Finding the pressure that gives AlGa2In3N6 (Cm) a target lattice parameter a

At which pressure does the lattice parameter a of AlGa2In3N6 (Cm) reach 12.29 Å, within 0.02 Å? You answer this with PBE calculations in VASP. You can run the calculation only at 0, 4, 8 and 12 GPa.

The search begins at 0 GPa, which gives 12.44 Å.

The current value is too high. From physics we know that pressure usually shortens the lattice parameters, so 4 GPa is the sensible next choice. It yields 12.33 Å.

The value moved toward the target but did not reach it. You continue to 8 GPa and get 12.23 Å.

The target of 12.29 Å lies between the results for 4 GPa and 8 GPa, which are neighbours among the available settings. Neither result falls within the tolerance, so the search ends without a match. The closest is 4 GPa with 12.33 Å, and linear interpolation puts the target at about 5.6 GPa.